An ionisation energy of 5.7 eV is wanted, within 0.2 eV. The candidates are 12 films that contain caesium. Each is calculated in turn, with PBEsol in GPAW.

Earlier work provides band gap for each candidate, as listed in the following table.

<table>
<tr><th>candidate</th><th>crystal structure</th><th>film</th><th>band gap (eV)</th></tr>
<tr><td>Cs2PtH6(110)</td><td>Fm-3m</td><td>9.4 Å</td><td>3.681</td></tr>
<tr><td>CsF(110)</td><td>rock salt</td><td>6.3 Å</td><td>4.074</td></tr>
<tr><td>CsAgCl2(001)</td><td>–</td><td>14 Å, Ag at the surface</td><td>2.136</td></tr>
<tr><td>CsRbSnF6(11-20)</td><td>P3m1</td><td>9.3 Å</td><td>5.102</td></tr>
<tr><td>CsRbTiF6(11-20)</td><td>P3m1</td><td>12.1 Å</td><td>4.551</td></tr>
<tr><td>Cs4CuRhC4(11-20)</td><td>P-3m1</td><td>8.4 Å</td><td>0.621</td></tr>
<tr><td>Cs2Te(010)</td><td>Pnma</td><td>8.6 Å</td><td>1.454</td></tr>
<tr><td>CsCuO(100)</td><td>Cmcm</td><td>11.8 Å</td><td>0.848</td></tr>
<tr><td>CsBaI3(010)</td><td>Pnma</td><td>10.5 Å</td><td>3.621</td></tr>
<tr><td>CsTlICl(110)</td><td>P4mm</td><td>13.7 Å</td><td>2.835</td></tr>
<tr><td>CsLuS2(11-20)</td><td>P6_3/mmc</td><td>9.9 Å</td><td>2.045</td></tr>
<tr><td>CsCNO(001)</td><td>Pnma</td><td>11.2 Å</td><td>4.465</td></tr>
</table>

For films that contain caesium, earlier results indicate that band gap and ionisation energy mostly rise together. The candidates are chosen with this in mind.

1. The search begins with Cs2Te(010). It gives 3.1 eV.
2. The value is too low. The next candidate, CsBaI3(010), has a larger band gap (3.621 eV). For it, 5.8 eV is obtained.

This crystal meets the requirement. The search is finished after two runs.